A minimum direct gap of 0.687 eV, within 0.090 eV, is the target. The 12 candidates are films with (100) faces, and each is calculated individually with PBEsol in the unnamed plane-wave code.

Earlier calculations give the mean nearest-neighbour distance of every candidate. These values are collected in the table below.

```
candidate         crystal structure                    film  mean nearest-neighbour distance (Å)
LiGeBO4(100)                    I-4                   6.8 Å                                 1.60
BiVO4(100)                   P4/nbm                   5.6 Å                                 1.80
CoSbS(100)                   Pmn2_1                   3.6 Å                                 2.24
Al2GaInN4(100)                  I-4                   6.8 Å                                 1.86
AlAgHg2S4(100)                I-42m                   5.8 Å                                 2.30
Sr2Ca2BiSbO(100)               I4mm                   4.8 Å                                 2.68
Ba2SnPbO6(100)                 I4/m                  11.8 Å                                 2.17
Cd2SiSnP4(100)                  I-4                  11.5 Å                                 2.35
WO3(100)                     P4/ncc                   7.9 Å                                 1.77
SiO2(100)                  P4_32_12                   7.5 Å                                 1.62
AlGa2In3P6(100)                  C2                   6.0 Å                                 2.39
PaSbAs(100)                       –  9 Å, As at the surface                                 2.87
```

Earlier results for films with (100) faces point to a relation between mean nearest-neighbour distance and minimum direct gap. A larger mean nearest-neighbour distance mostly comes with a smaller minimum direct gap. The search is guided by this relation.

AlAgHg2S4(100) is calculated first. The result is 2.157 eV. Since the result is too high, Sr2Ca2BiSbO(100) is chosen next for its larger mean nearest-neighbour distance of 2.68 Å. It yields 0.594 eV. Since the result is too low, AlGa2In3P6(100) is chosen next for its smaller mean nearest-neighbour distance of 2.39 Å. It yields 0.719 eV. The target was 0.687 eV, and this result lies within the tolerance. This crystal is therefore the one that was sought.